What we set out to find was the share of Te replaced by Se that brought the maximum zone-centre vibration frequency of ZnCu2GeTe4 (I-4) to 228.54 cm⁻¹ within 1.00 cm⁻¹, using SevenNet-l3i5 calculations in SevenNet 0.13.0. Only the settings 0, 25, 50, 75 and 100 % are admissible for the calculations.

Our first try was at 75 %, which came out at 230.99 cm⁻¹. The value so far was too high. One point could not tell us the direction, so a second run at 25 % was needed, and it gave 218.97 cm⁻¹. The target lay between the results at 25 % and 75 %, so the next run was at 50 %, between the two. It gave 227.98 cm⁻¹. This result was close enough to the target of 228.54 cm⁻¹, and the search ended after three runs. Interpolated between the runs, the exact value of 228.54 cm⁻¹ sat at about 54.7 %.